**The pressure at which HfNb2N3 (P4/mmm) reaches a target mean nearest-neighbour distance**

At which pressure does the mean nearest-neighbour distance of HfNb2N3 (P4/mmm) come to 2.1602 Å, within 0.0005 Å? We determine this with PET-OMAD-S in UPET 0.3.1. Calculations are possible at 0, 1.5, 3, 4.5 and 6 GPa and at no intermediate or further settings.

We start at 0 GPa and obtain 2.1684 Å.

So far the result is too high, and pressure usually brings the atoms closer together. The search therefore continues with 3 GPa and obtains 2.1625 Å.

Drawing a straight line through the last two results, we expect the target at about 4.2 GPa. The nearest setting, 4.5 GPa, yields 2.1599 Å.

The result meets the target within the tolerance, and the search stops after three runs.

The following table gathers all runs from this section in the order of their execution.

```json
[
  {"pressure (GPa)": 0, "mean nearest-neighbour distance (Å)": 2.1684},
  {"pressure (GPa)": 3, "mean nearest-neighbour distance (Å)": 2.1625},
  {"pressure (GPa)": 4.5, "mean nearest-neighbour distance (Å)": 2.1599}
]
```